**Dependence of the lattice parameter b of Y2PF3 (Cmmm) on the pressure**

For Y2PF3 (Cmmm), the pressure is varied until the calculated lattice parameter b equals 8.44 Å within 0.01 Å. All runs use PBEsol in GPAW 26.7.0. Calculations are available only at the settings 0, 2, 4 and 6 GPa.

The search begins at 0 GPa, where the result is 8.55 Å. The value so far is too high. Since pressure usually shortens the lattice parameters, the next run used 4 GPa, which gave 8.45 Å. This is close enough to the target of 8.44 Å, and the search stops.